The aim is to find, among 15 crystals that contain bismuth, one whose formation energy comes to -1.3344 eV/atom, within 0.1000 eV/atom. I ran r2SCAN in the unnamed plane-wave code for one candidate at a time.

Here are the candidates with their mean atomic mass, which I had before the search.

\begin{tabular}{lrr}
\hline
candidate & structure & mean atomic mass (u) \\
\hline
Ba2SrCaAg4Bi4 & C2/m & 139 \\
HfRhBi & half-Heusler & 163 \\
Na3Bi & Fm-3m & 69 \\
Ni2SnBi & P-6m2 & 111 \\
InBi2BrO4 & P4/mmm & 85 \\
TaNb2BiO10 & Amm2 & 53 \\
Rb2Bi3 & Fmmm & 160 \\
Li8Ag4Bi3Sb & P-43m & 77 \\
TiAlBi2O6 & R-3 & 59 \\
Bi4TeSO4 & Cmmm & 106 \\
LiTi2BiO6 & P4/mmm & 41 \\
RbBiTe2 & P6\_3/mmc & 137 \\
Al6BiSb5 & P-4m2 & 82 \\
KTi2BiO6 & P4/mmm & 44 \\
Bi5Sb3 & R3m & 176 \\
\hline
\end{tabular}

Among crystals that contain bismuth, the earlier calculations mostly pair a higher mean atomic mass with a higher formation energy. I applied this rule only to crystals that contain bismuth when choosing the next candidate.

For the first candidate, Ni2SnBi, I obtained -0.0896 eV/atom.

The result was above the target, so the next run was KTi2BiO6, with its lower mean atomic mass of 44 u. It gave -2.6176 eV/atom.

From a linear estimate through the last two results, the target lies near a mean atomic mass of 78 u. The closest remaining candidate is Li8Ag4Bi3Sb, at 77 u. It gave -0.4180 eV/atom.

Following a straight line through the last two results leads to a mean atomic mass of about 63 u. I ran TiAlBi2O6, the nearest remaining candidate at 59 u, and obtained -2.1879 eV/atom.

The last two results place the target at a mean atomic mass of about 68 u on a straight line. Nearest among the remaining crystals is Na3Bi (69 u), which gave -0.4886 eV/atom.

The search ended with no crystal found. From the rule I followed and the values collected so far, I expected the mean atomic mass of the wanted crystal to fall between 59 u and 69 u. No candidate left untried has a mean atomic mass in that interval. Of the crystals I did compute, Na3Bi came closest, with -0.4886 eV/atom.